Target maximum zone-centre phonon frequency without LO shift among crystals of space group P-6m2

We want to find, among 11 crystals of space group P-6m2, one with a maximum zone-centre phonon frequency without LO shift of 581.97 cm⁻¹, give or take 20.00 cm⁻¹. Candidates are calculated one after another with PET-OMat-S in UPET.

The mean atomic mass of all candidates is already available, as shown in the following table.

| candidate | mean atomic mass (u) |
|---|---|
| LiY2ZnIn2 | 80 |
| Sc5GaN6 | 32 |
| Co7Sn4 | 81 |
| FeNi9 | 58 |
| InNi4 | 70 |
| Co6NiAg | 65 |
| CoCu6Pt | 79 |
| ZrCrN2 | 43 |
| AlWC2 | 59 |
| PtRu5 | 117 |
| Ru2WN3 | 71 |

Previous results for crystals of space group P-6m2 point to a trend: a higher mean atomic mass mostly comes with a lower maximum zone-centre phonon frequency without LO shift. The search follows this trend. The first candidate is InNi4, and its maximum zone-centre phonon frequency without LO shift comes out as 275.31 cm⁻¹. This is below the target, so we move to a crystal with a lower mean atomic mass, namely Sc5GaN6 (32 u), which gives 655.79 cm⁻¹. The linear estimate from the last two results is a mean atomic mass of about 39 u. The closest remaining candidate is ZrCrN2, at 43 u, which gives 587.84 cm⁻¹. The result meets the target of 581.97 cm⁻¹, so this is the crystal we wanted.